**Finding the pressure that gives HfTiN2 (Pmmn) a target volume per atom**

We search for the pressure that sets the volume per atom of HfTiN2 (Pmmn) to 10.512 Å³ within 0.010 Å³. Each run uses PET-MAD-S 1.6 in UPET. Calculations are available only at 0, 1.5, 3 and 4.5 GPa.

The first run, at 3 GPa, gives 10.370 Å³. The current result is too low. It is known that pressure lowers the volume per atom. This points to 1.5 GPa, which yields 10.437 Å³. We draw a straight line through the last two results. It reaches the target at about −0.2 GPa. At 0 GPa, the nearest option, we obtain 10.512 Å³. With this result inside the tolerance, the search stops.